**Matching a target effective electron mass within a set of crystals that contain cadmium**

The question here is which of 10 crystals that contain cadmium has an effective electron mass of 0.432 mₑ, within 0.020 mₑ, where the effective electron mass is calculated with LDA in FLEUR one candidate at a time. Before these calculations, all structures were relaxed with PBE.

Earlier calculations already give the minimum direct gap of each candidate, as listed in the table below.

\begin{tabular}{lrr}
\hline
candidate & structure & minimum direct gap (eV) \\
\hline
CaCdF4 & Pmmn & 3.9 \\
MgCd2Se2S & Imm2 & 0.9 \\
ZnCdTe2 & P-4m2 & 0.5 \\
Cd2PbF6 & I4/mmm & 3.1 \\
MgCd2TeSe2 & P3m1 & 0.4 \\
CdS & zinc blende & 0.7 \\
Mg2Cd2TeSe3 & P3m1 & 0.7 \\
CdPbTeS & R3m & 1.2 \\
CdPb2Cl6 & I4/mmm & 2.2 \\
BeCdSi2P4 & I-4 & 1.4 \\
\hline
\end{tabular}

Among crystals that contain cadmium, a larger minimum direct gap has mostly gone together with a larger effective electron mass in earlier results. We use this to choose the next candidate.

For ZnCdTe2, the first candidate, the calculation yields 0.044 mₑ. Below target. A candidate with a larger minimum direct gap is taken: Cd2PbF6, minimum direct gap = 3.1 eV, giving 0.440 mₑ. With this result the search is complete, as this crystal is the one we set out to find.